Longitudinal speed of sound screening of crystals that contain magnesium

We search 13 crystals that contain magnesium for a longitudinal speed of sound of 3.78 km/s within 0.10 km/s, running PBEsol in SIESTA on one candidate after another.

For each candidate, the mean nearest-neighbour distance is known from earlier calculations and appears in the following table.

```
candidate	mean nearest-neighbour distance (Å)
Mg6SiTe2C (Fm-3m)	2.4644
MgSnAs2 (I-42d)	2.6266
Mg3ZnO4 (Pm-3m)	2.1225
Mg2SiGeP4 (I-4)	2.3447
MgNi4S6 (R-3)	2.3106
Li2Mg2BiAs (P-4m2)	2.7684
LiMg2AlSe4 (I-42m)	2.4735
Mg2Pb (antifluorite)	2.9704
Mg2Si (antifluorite)	2.7501
Mg2Sn (antifluorite)	2.9245
Mg2Ge (antifluorite)	2.7660
Y4MgZnS8 (F-43m)	2.5087
MgSnS2 (P4/mmm)	2.7649
```

Within crystals that contain magnesium, a larger mean nearest-neighbour distance mostly means a lower longitudinal speed of sound, as earlier results show. This trend steers the selection.

First, MgSnAs2 yields 4.27 km/s.

Above target. Next comes Mg2Si, with a larger mean nearest-neighbour distance (2.7501 Å), and the result is 7.73 km/s.

Against expectation, Mg2Si shifts the result away from the target. We conclude that mean nearest-neighbour distance alone does not control it and continue. To bring the value down, we pick a crystal with a larger mean nearest-neighbour distance, Mg2Pb at 2.9704 Å. It gives 3.74 km/s.

The result lies within the tolerance, so this is the crystal we look for, found after three runs.